Goal: the pressure at which CaZnSn2Se4 (P4mm) has a lattice parameter c of 7.77 Å, within 0.02 Å. Calculations with rev-vdW-DF2 in VASP. The settings are limited to 0, 1, 2 and 4 GPa.

Start at 0 GPa, giving 7.91 Å. So far the value is too high. It is known that pressure usually shortens the lattice parameters, so the next run uses 2 GPa and gives 7.64 Å. A straight line through the last two results points to about 1.0 GPa. 1 GPa is the nearest setting and gives 7.77 Å. The target of 7.77 Å is met within tolerance, so the search stops here.